**A crystal with a set maximum zone-centre phonon frequency without LO shift among crystals of three elements**

9 crystals of three elements are candidates. Target maximum zone-centre phonon frequency without LO shift: 488 cm⁻¹, within 20 cm⁻¹. Each is calculated in turn with PET-MAD-S 1.6 in UPET 0.3.1. From earlier calculations, the candidates have the following bulk moduli.

```
candidate	structure	bulk modulus (GPa)
KLaCd4	F-43m	40.1
TiWC	R3m	230.3
Ta3SiGe4	P-43m	80.8
TiNb2Si6	C222	154.3
Zr4HfN5	R-3m	210.0
BaSrIn6	Fm-3m	32.4
InCuAg2	Pmm2	91.8
Pd2GeSn	Pmn2_1	108.5
HfWO4	Pc	226.0
```

In earlier results for crystals of three elements, the maximum zone-centre phonon frequency without LO shift is mostly higher when the bulk modulus is higher. This is used to pick candidates.

Start with Ta3SiGe4. Its maximum zone-centre phonon frequency without LO shift is 302 cm⁻¹. The value lies below the target, and a candidate with a higher bulk modulus is taken: TiNb2Si6 (154.3 GPa), which gives 383 cm⁻¹. That is too low, so the next candidate has a higher bulk modulus: HfWO4, with 226.0 GPa. It gives 688 cm⁻¹. To bring the result down, Zr4HfN5 was tried, having a lower bulk modulus of 210.0 GPa. It gives 492 cm⁻¹. This crystal meets the target of 488 cm⁻¹ within tolerance. Search ends.